Goal: a lattice parameter b of 9.1388 Å for Cd8Te6SeS (Pmm2), within 0.0003 Å, by varying the share of Cd replaced by Hg. All runs use r2SCAN in VASP 6.6.1. Calculations can be run at 0, 37.5, 50, 75 and 100 % and at no other settings.

Starting at 75 %, the result is 9.1396 Å.

To find the direction from a result that is too high, a second run is made at 37.5 %, giving 9.1093 Å.

With the target between the results at 37.5 % and 75 %, the run at 50 % gives 9.1389 Å.

With this result inside the tolerance, the search for 9.1388 Å is complete.